### Adjusting the mean nearest-neighbour distance of HfTiO4 (Pmmm) by strain along [010] under uniaxial stress

The question for HfTiO4 (Pmmm) is at which strain along [010] under uniaxial stress its mean nearest-neighbour distance reaches 2.0036 Å, within 0.0007 Å. We answer it with rSCAN calculations in VASP 6.6.1. We cannot choose the setting freely, because runs are possible only at -1.5, -0.75, 0, +0.75 and +1.5 %.

We start at 0 % and obtain 1.9975 Å. As stretching a crystal usually moves its atoms apart, and the present value is too low, the search moves towards +1.5 %. With this setting we obtain 2.0049 Å. The target thus lies between the results at 0 % and +1.5 %, so the next run is at +0.75 %, between the two. It gives 2.0012 Å. The search therefore ends without a setting that reaches the target within the tolerance. The results for +0.75 % and +1.5 %, which sit next to each other in the range, bracket the target of 2.0036 Å, but both lie outside the tolerance. The best we can report is +1.5 %, with 2.0049 Å, and a linear interpolation places the target at roughly +1.24 %.